## Finding a target density among crystals that contain lanthanum

Which of the 11 crystals that contain lanthanum reaches a density of 8.9 g/cm³, within 0.1 g/cm³? The candidates are calculated in turn with PBEsol, using VASP.

For all candidates, the mean atomic mass is known in advance:

```
candidate,mean atomic mass (u)
LaTiAl2O6 (P4/mmm),33.67
Li3La2Ag (R-3m),67.75
LaHfNO2 (I2_12_12_1),72.68
LaYV2O6 (Pmn2_1),42.57
LaZnCo3Ni (P-6m2),73.30
La3VO6 (P-62m),56.37
LaYBe2O5 (Cc),36.20
CsLaPb2O6 (P4/mmm),78.22
LaTaGe2O6 (P4/mmm),56.11
LaPb2PO6 (Fm-3m),68.03
La4Mn3CoSi4 (Pmm2),74.31
```

The choice is guided by earlier results for crystals that contain lanthanum, which show that those with a higher mean atomic mass mostly have a higher density.

Starting with LaYV2O6, the density is found to be 6.2 g/cm³. This is too low, so a crystal with a higher mean atomic mass is chosen next: LaPb2PO6, with a mean atomic mass of 68.03 u. It gives 8.6 g/cm³. A linear estimate from the last two results suggests a mean atomic mass of about 71.21 u. The closest remaining candidate is LaHfNO2, at 72.68 u, which yields 8.9 g/cm³. This agrees with the target of 8.9 g/cm³ within the tolerance, which identifies the crystal sought after three runs.